Goal: a band gap on the k-point mesh of 3.41 eV, within 0.10 eV, among 12 crystals of space group C222_1. One candidate per run, calculated with PBE+U in VASP. A gap below 0.1 eV counts as zero. From earlier calculations, the candidates have the following values of formation energy:

```
candidate    formation energy (eV/atom)
K2Mn2ZnO6                         -1.74
Rb2NiSi2O6                        -2.58
Rb3NaV2O7                         -2.37
Gd3TaO7                           -3.79
Cs2NiGe2O6                        -1.95
Rb2MnSn2O6                        -1.93
Rb2CoSi2O6                        -2.64
K2NiSn2O6                         -1.73
V2Cu4O7                           -1.48
Mn2Si2Pb2O9                       -2.30
Lu3VO7                            -3.58
K2CoSi2O6                         -2.65
```

In earlier results on crystals of space group C222_1, formation energies and band gaps on the k-point mesh mostly move in opposite directions, a higher formation energy going with a smaller band gap on the k-point mesh. The search relies on this.

First, Rb2CoSi2O6 is calculated. Its band gap on the k-point mesh is 3.25 eV. The result lies below the target, so the search moves to a lower formation energy. K2CoSi2O6, at -2.65 eV/atom, gives 3.19 eV. K2CoSi2O6 runs against the heuristic: its result lies further from the target. Other factors than formation energy matter, so the search continues. Next, with a lower formation energy: Lu3VO7 (-3.58 eV/atom), giving 1.59 eV. The step to Lu3VO7 led away from the target, which shows that formation energy is only a rough guide. The search proceeds. Since the value is too low, the next candidate is Gd3TaO7, whose formation energy is lower (-3.79 eV/atom). Result: 3.41 eV. The crystal therefore meets the target 3.41 eV, which completes the search.